A search over films with (11-20) faces that contain chlorine for a set minimum direct gap

This example searches among 11 films with (11-20) faces that contain chlorine. The goal is a minimum direct gap of 4.503 eV, within 0.100 eV. Each run calculates one candidate with PBE in VASP. The table lists the mean nearest-neighbour distance for each candidate. These values come from earlier calculations.

| candidate | crystal structure | film | mean nearest-neighbour distance (Å) |
|---|---|---|---|
| K4NaCl5(11-20) | R-3m | 4.4 Å | 2.8984 |
| Mg2PCl(11-20) | P3m1 | 9.9 Å | 2.4909 |
| CsNaCl2(11-20) | R-3m | 8.9 Å | 2.8817 |
| GaCuPCl(11-20) | R3m | 3.9 Å | 2.2133 |
| CsMgICl2(11-20) | – | 7 Å, I at the surface | 2.7843 |
| LiYNCl(11-20) | R3m | 7.0 Å | 2.1883 |
| CuCl(11-20) | wurtzite | 7.6 Å | 2.2670 |
| KNaCl2(11-20) | R-3m | 10.6 Å | 2.8547 |
| Cd2AsCl(11-20) | P3m1 | 4.5 Å | 2.5632 |
| LiCuCl2(11-20) | P3m1 | 7.8 Å | 2.2828 |
| Cu3Ag2BrCl4(11-20) | R3m | 7.9 Å | 2.3432 |

What do earlier results tell us? For films with (11-20) faces that contain chlorine, the minimum direct gap is mostly larger when the mean nearest-neighbour distance is larger. We pick candidates with this in mind. Start with CsMgICl2(11-20). Its minimum direct gap is 3.444 eV. We are too low. A crystal with a larger mean nearest-neighbour distance should help. K4NaCl5(11-20) has 2.8984 Å and gives 4.527 eV. This is the crystal sought. We found it after two runs.